**Screening films with (111) faces for a set work function**

The task: find, among 14 films with (111) faces, a crystal whose work function comes within 0.05 eV of 4.56 eV. GPAW computes one candidate after the other with PBEsol. Earlier work has calculated the mean nearest-neighbour distance for all candidates. The table lists them.

```
candidate	crystal structure	film	mean nearest-neighbour distance (Å)
ScTiIr6(111)	–	9 Å, Ti at the surface	2.6405
LiCd(111)	Fd-3m	15.3 Å	2.8200
NbCo3(111)	Cu3Au type	12.4 Å	2.4937
Ta3Cu(111)	Cu3Au type	4.6 Å	2.7206
Ag(111)	fcc	18.7 Å	2.8519
Nb9Ga2Sn(111)	–	7 Å, Ga at the surface	2.8350
W(111)	Pm-3n	5.5 Å	2.5923
Zn2Ga4Au3(111)	–	10 Å, Zn at the surface	2.5788
LaPd3(111)	Cu3Au type	9.6 Å	2.8531
GaFe3(111)	Cu3Au type	6.2 Å	2.5038
YGa3(111)	Cu3Au type	7.3 Å	2.8747
Sn(111)	–	8 Å, Sn at the surface	3.1557
AgPd(111)	–	9 Å, Pd at the surface	2.7616
Al2Au3(111)	–	12 Å, Al at the surface	2.7731
```

Earlier data on films with (111) faces suggest that the mean nearest-neighbour distance and the work function move apart: a larger mean nearest-neighbour distance mostly comes with a smaller work function. The choice of candidates follows this.

The search starts with Nb9Ga2Sn(111). Its work function is 4.81 eV. That is too high, so we pick a crystal with a larger mean nearest-neighbour distance: YGa3(111), with 2.8747 Å. It gives 4.01 eV. That is too low, so we pick a crystal with a smaller mean nearest-neighbour distance: Ag(111), with 2.8519 Å. It gives 4.55 eV. This crystal fits the target, and the search finishes after three runs.